Exercise: setting the volume per atom of CeO2 (fluorite) by changing the strain along [111] under uniaxial stress

Using LAK in VASP, we search for the strain along [111] under uniaxial stress at which the volume per atom of CeO2 (fluorite) equals 13.89 Å³ within 0.01 Å³. You can only run the calculation at the following settings: -2, -1, 0, +1 and +2 %.

The calculation at −1 % comes out at 13.78 Å³. So far the value is too low. Since stretching a crystal usually gives it more volume, the next run uses +1 %, which gives 13.85 Å³. From a straight line through the last two points, the target should lie near +2.1 %. The closest setting we can use is +2 %, and there the result is 13.89 Å³. We are within the tolerance now, so the search stops here after three runs.